**Searching films with (001) faces that contain germanium for a given work function**

This brief searches 11 films with (001) faces that contain germanium for one whose work function is 4.65 eV, to within 0.02 eV. Each candidate is calculated in turn with PBE, using GPAW.

The mean nearest-neighbour distance of each candidate is known from earlier calculations and is listed below.

| candidate | crystal structure | film | mean nearest-neighbour distance (Å) |
|---|---|---|---|
| MoSiGe(001) | Cmcm | 4.6 Å | 2.55 |
| PtGe(001) | Pnma | 12.3 Å | 2.51 |
| Ta3Si4Ge2(001) | C222 | 20.0 Å | 2.58 |
| MnNi2Ge2(001) | Cmcm | 9.9 Å | 2.39 |
| NiPd2RuGe2(001) | P-4m2 | 6.5 Å | 2.56 |
| Ru2SiGe(001) | P2_1 | 9.7 Å | 2.42 |
| CoIrSiGe(001) | P2_1 | 4.8 Å | 2.40 |
| NiRuSiGe(001) | P2_1/m | 12.9 Å | 2.35 |
| Al2Mo3Ge4(001) | – | 12 Å, Al at the surface | 2.66 |
| PdGe(001) | Pnma | 12.7 Å | 2.52 |
| Co2SiGe(001) | P2_1 | 9.1 Å | 2.30 |

Among films with (001) faces that contain germanium, a larger mean nearest-neighbour distance mostly goes with a smaller work function, according to earlier results. The search uses this to choose the next candidate. The search begins with MnNi2Ge2(001). Its work function is 4.70 eV. The result lies above the target. The next candidate therefore has a larger mean nearest-neighbour distance: CoIrSiGe(001), at 2.40 Å, which gives 4.66 eV. That matches the target of 4.65 eV, so this is the crystal that was sought.